Tuning the transverse strain of CoIrRuW (Pmmm) by strain along [100] under uniaxial stress

At which strain along [100] under uniaxial stress does the transverse strain of CoIrRuW (Pmmm) come to 0.444 %, within 0.050 %? We answer this with MACE-MPA-0 calculations in MACE. Calculations are available only at -1.5, -0.75, +0.75 and +1.5 %.

At +0.75 %, the first calculation yields -0.221 %.

It is known that a crystal that is stretched in one direction usually shrinks across it. As the result was too low, the search moved to -0.75 % and obtained 0.229 %.

A straight line through the last two runs reaches the target at about -1.47 %. The nearest available setting, -1.5 %, gives 0.466 %.

The target of 0.444 % is thus met within the tolerance, and the search stops here.